The biaxial strain in the (010) plane at which the in-plane stress of MgGeN2 (P2_1/c) reaches -3.6 GPa, within 0.4 GPa, was determined by calculations with RPBE in VASP. The settings at which runs are possible are limited to -2, -1, +1 and +2 %.

At -1 %, the first run gave -1.9 GPa.

Because the result so far was too high and more stretching needs more tensile stress, -2 % was chosen next. It gave -3.6 GPa. The tolerance is met by this value, so the search was concluded.